# A prescribed density for TiNiSi (Pnma) and the pressure required to reach it

For TiNiSi (Pnma), the pressure is sought at which the density amounts to 5.937 g/cm³, with a tolerance of 0.010 g/cm³. Calculations with PET-MAD-S 1.6 in UPET 0.3.1 serve to find it. The settings open to calculation are restricted to 0, 3, 6 and 9 GPa.

A first calculation is made at 9 GPa, giving 6.026 g/cm³. Because the current result is too high and pressure raises the density, the search proceeds to 6 GPa. The value found there is 5.933 g/cm³.

This value lies within the tolerance of the target, so the search is concluded after two runs. Interpolation between the runs places the exact value of 5.937 g/cm³ at about 6.13 GPa.